## Crystals that contain tellurium: crystal with a given band gap

Task: among 14 crystals that contain tellurium, find one with a band gap of 2.11 eV (tolerance 0.08 eV). Method: PBE, in CP2K, one candidate per run. The geometries used here come from a relaxation with PBEsol.

Each candidate, with its mean atomic mass, which is already known:

| candidate | mean atomic mass (u) |
|---|---|
| W2Te3O3 (Cmm2) | 99.8 |
| KY3TeSeS3 (P-6) | 67.6 |
| TeO2 (P4_12_12) | 53.2 |
| PdTe2 (Pa-3) | 120.5 |
| Sn4Pb2Te3Se3 (P2/m) | 125.7 |
| Mn2TeSe (C222) | 79.1 |
| CdTe (zinc blende) | 120.0 |
| Zn2TeSe (P-4m2) | 84.3 |
| CdNiTeSe (R3m) | 94.4 |
| Ge2BiSb3Te4Se4 (Cm) | 110.4 |
| CdPbTe2O6 (Pm) | 67.1 |
| V2Te2O9 (Fdd2) | 38.5 |
| Al4TeSeS2 (Fmm2) | 47.3 |
| Zn2TeS (R3m) | 72.6 |

Among crystals that contain tellurium, a higher mean atomic mass has mostly gone with a smaller band gap in earlier results. The choice of candidate follows this trend.

Starting with KY3TeSeS3, the band gap comes out as 1.08 eV. Since the last result is too low, the next candidate has a lower mean atomic mass: V2Te2O9, at 38.5 u, giving 2.11 eV. The result matches the target 2.11 eV, so this is the crystal looked for. The search stops after two runs.